Problem: 13 point defects in crystals that contain molybdenum are candidates for a change in volume per atom of −3.15 %, within 0.20 %. We calculate them one by one with PBE+D3(BJ) in VASP.

Start from distance to the site's neighbours, known for each candidate from earlier calculations.

| candidate | crystal structure | defect | mean distance to neighbours (Å) |
|---|---|---|---|
| WMo3Se2S6 | P3m1 | 25% N | 2.05 |
| WMoO4 | P-6m2 | 25% F, −1% biaxial strain in the (0001) plane | 2.22 |
| WMo3Se8 | P-6m2 | Ta-doped, cell of 36 atoms | 2.56 |
| Mo4Se7S | P3m1 | P-doped, cell of 36 atoms | 2.41 |
| HfMoS4 | P-6m2 | 6.25% Bi | 2.89 |
| ReMo3S8 | Pmm2 | Ta-doped, cell of 24 atoms | 2.43 |
| WMoSe3S | P3m1 | P-doped, −2% biaxial strain in the (0001) plane, cell of 24 atoms | 2.42 |
| Mo4Te3Se2S3 | P3m1 | Bi-doped, cell of 36 atoms | 2.88 |
| TiMoSe2S2 | P3m1 | Bi-doped, cell of 24 atoms | 2.74 |
| WMoTeSe3 | P3m1 | P-doped, cell of 24 atoms | 2.40 |
| W2Mo2Se5S3 | P3m1 | In-doped, cell of 36 atoms | 2.72 |
| W3MoSe4S4 | Cm | 25% Cl | 2.54 |
| TaMo3Se3S5 | Pm | 10% Cl | 2.49 |

Earlier results for point defects in crystals that contain molybdenum show that a larger distance to the site's neighbours mostly goes with a larger change in volume per atom. This guides the choice.

Candidate 1 is TaMo3Se3S5 with 10% Cl, which gives 0.12 %. Since the value is too high, WMo3Se2S6 with 25% N follows, its distance to the site's neighbours being smaller at 2.05 Å. It yields −3.05 %. The search ends here: this crystal is the one sought, after two runs.